## The biaxial strain in the (001) plane that gives SiGe4Sn3 (P-43m) a chosen density

The aim is to find the biaxial strain in the (001) plane at which the density of SiGe4Sn3 (P-43m) reaches 5.173 g/cm³, within 0.006 g/cm³. Calculations with PET-MAD-S 1.6 in UPET 0.3.1 answer this. Runs were possible only at the settings -0.8, 0, +0.8 and +1.6 %.

The first run, at 0 %, gives 5.216 g/cm³. The result so far is too high. It is known that stretching a crystal usually lowers its density. The next run therefore uses +0.8 %. It gives 5.175 g/cm³. The result falls within the tolerance. In total, the search took two runs.